## A search over crystals of three elements for a given mean nearest-neighbour distance

Using LDA in SIESTA 5.4.2, the mean nearest-neighbour distance of 15 crystals of three elements is calculated one at a time until one comes to 1.6740 Å, within 0.0300 Å.

The mean atomic mass of each candidate is already known and is listed below.

```
candidate  structure  mean atomic mass (u)
Sc3Al2N5        Immm                  25.9
Li3PO4        Pmn2_1                  14.5
Zn5Te4Se        Imm2                  91.6
SiGe2Sb4      P2_1/m                  94.3
PtSnS4          P2/m                  73.7
CaFeO2        P4/mmm                  32.0
NiAu2Sn       P4/mmm                 142.8
Mg4AsCl5       P-62m                  34.9
TiPtSe4       P2_1/m                  93.1
ZrSiC2        P6_3mc                  35.8
SrHfO3        I4/mcm                  62.8
TaNbN2           P-6                  75.5
HfTaO4        P2_1/c                  70.6
Be2AsI          P3m1                  55.0
SnSeS           C2/m                  76.6
```

Earlier results for crystals of three elements show that those with a higher mean atomic mass mostly have a larger mean nearest-neighbour distance, so I used that to guide the choice.

1. I started with SiGe2Sb4, which gave 2.6694 Å.
2. Since the result is above the target, I moved to a lower mean atomic mass and took Li3PO4 (14.5 u), which gave 1.6824 Å.

That matches the target of 1.6740 Å within the tolerance, so this is the crystal I was looking for. It took two runs to find it.